Calculations with PBE, run in CP2K, can tell us at which biaxial strain in the (001) plane the density of states near the Fermi level of Ta3Al5 (Pmmm) comes to 0.54 states/eV per atom, within a tolerance of 0.01 states/eV per atom. The calculations can only be carried out at a fixed set of settings, namely -2, -1, 0, +1 and +2 %.

A first calculation at 0 % yields 0.49 states/eV per atom.

Since the result lies below the target and one run says nothing about the trend, a second run follows at +2 %. The result is 0.54 states/eV per atom. The value now falls within the accepted range around the target, so the search is complete after two runs.